## Finding the biaxial strain in the (001) plane that gives CsO2 (I4/mmm) a chosen mean nearest-neighbour distance

PBEsol calculations in VASP are used to find the biaxial strain in the (001) plane at which the mean nearest-neighbour distance of CsO2 (I4/mmm) equals 1.865 Å to within 0.001 Å. Runs are available at -3.6, -2.4, -1.2 and 0 % and at no other settings.

The search opens with a run at -1.2 %, which gives 1.862 Å.

Since the result is below the target and one run gives no direction, we add a run at 0 %, which yields 1.860 Å.

Since the last step took us away from the target, the next setting is -2.4 %, on the other side. It gives 1.865 Å.

That is within the tolerance, and the search stops here, after three runs in total.